## Which share of Li replaced by K brings LiBr (rock salt) to the wanted Debye temperature?

We calculate the Debye temperature of LiBr (rock salt) with PBEsol in VASP at several values of the share of Li replaced by K, and stop when it reaches 172.4 K within 5.0 K. At present the workflow accepts just the settings 0, 25, 75 and 100 %.

Our first run uses 25 % and returns 229.6 K. This is too high, and one run does not show which way to go, so we make a second run at 100 %. It gives 172.3 K. This falls within the tolerance, which completes the search in two runs. We interpolate between the runs and find that 172.4 K exactly corresponds to about 99.9 %.